AuPdSn8 (C222): solving for the biaxial strain in the (001) plane at a given volume per atom

Target: a volume per atom of 25.02 Å³ for AuPdSn8 (C222), give or take 0.04 Å³. The setting to find is the biaxial strain in the (001) plane. Calculations are done with MACE-MPA-0 in MACE. The available settings are -1.5, -0.75, 0, +0.75 and +1.5 %. There are no runs at any other setting.

We start at 0 %. That gives 25.39 Å³. We know that stretching a crystal usually gives it more volume. With the current value too high, that points to −0.75 %, and the run there gives 25.21 Å³. A straight line through the last two runs reaches the target at about −1.54 %. The nearest available setting is −1.5 %, which gives 25.03 Å³. That is close enough to 25.02 Å³, within the tolerance, so the search ends after three runs.